At which biaxial strain in the (0001) plane does the volume per atom of Ga4SbAs3 (R3m) come to 23.53 Å³, within 0.04 Å³? We answer this with PBEsol calculations in VASP. Calculations are available only at -2.4, -1.6, -0.8 and 0 %.

The calculation at 0 %, the starting point, gives 24.14 Å³.

The value so far is too high. Since stretching a crystal usually gives it more volume, the next run used -1.6 %, which gave 23.55 Å³.

The result meets the target of 23.53 Å³ within the tolerance, ending the search after two runs.